At which biaxial strain in the (0001) plane does the volume per atom of BAs (P6_3/mmc) reach 19.281 Å³, within 0.100 Å³? We answer this with rev-vdW-DF2 calculations in VASP. The accessible settings are restricted to -3, -1.5, 0, +1.5 and +3 %.

At −3 %, the result is 17.120 Å³.

Because stretching a crystal usually gives it more volume, a value that is too low points to −1.5 %. It gives 17.665 Å³.

A straight line through the last two runs reaches the target at about +2.9 %. The nearest available setting, +3 %, gives 19.307 Å³.

This is within tolerance of the target, and no further runs are needed.